Out of 13 single layers that contain phosphorus, which one comes to an electron affinity of 4.206 eV, within 0.040 eV? We check the candidates one after another with PBE+D3(BJ) in GPAW. The table below collects the band gap of each candidate, taken from earlier calculations.

```
candidate  band gap (eV)
ZnCdP2S6           2.181
P                  0.720
P2Se3              1.798
InCuP2Se6          0.614
SnP2S6             1.353
SiP2               1.285
SiGe5P6            1.665
In2PBr             0.292
ZnPS3              2.245
AsP                0.623
SiGeP2             1.695
AgSbP2Se6          1.314
Pd3P2S8            1.783
```

The choice is guided by a pattern seen earlier in single layers that contain phosphorus. Those whose band gap is larger mostly have a smaller electron affinity.

1. We start with AgSbP2Se6, which comes out at 4.033 eV.
2. The result is below the target, so we turn to a crystal with a smaller band gap, namely SiP2 (1.285 eV), which gives 4.129 eV.
3. That falls short of the target, which points to a smaller band gap. The choice is P, with a band gap of 0.720 eV, and it comes out at 4.195 eV.

With this result, the search is over: this is the crystal we wanted, found after three runs.